**Search of crystals of space group P-31m for a given elastic constant C33**

Which of 11 crystals of space group P-31m has an elastic constant C33 of 118 GPa, within 2 GPa? The elastic constant C33 is calculated with PET-OMAD-S in UPET, one candidate at a time. Values of volume per atom for the candidates, taken from earlier calculations:

```
candidate  volume per atom (Å³)
PbSb2O6                   14.74
AuPd2Te6                  24.29
SrSb2O6                   14.56
MgSn2Br6                  30.62
Ta2PbO6                   14.38
Nb2PbO6                   14.27
HgAs2O6                   11.70
Li2HfF6                   10.92
CaTa2O6                   13.17
Li2ZrF6                   11.05
SrAs2S6                   23.09
```

Earlier results for crystals of space group P-31m show that a larger volume per atom mostly goes with a lower elastic constant C33. This guides the choice among the candidates.

First candidate: AuPd2Te6, giving 87 GPa. To bring the value up, PbSb2O6 with a smaller volume per atom (14.74 Å³) is calculated next: 98 GPa. Too low, hence a smaller volume per atom. Li2HfF6, at 10.92 Å³, gives 117 GPa. The result is within the tolerance, and this crystal is the one sought.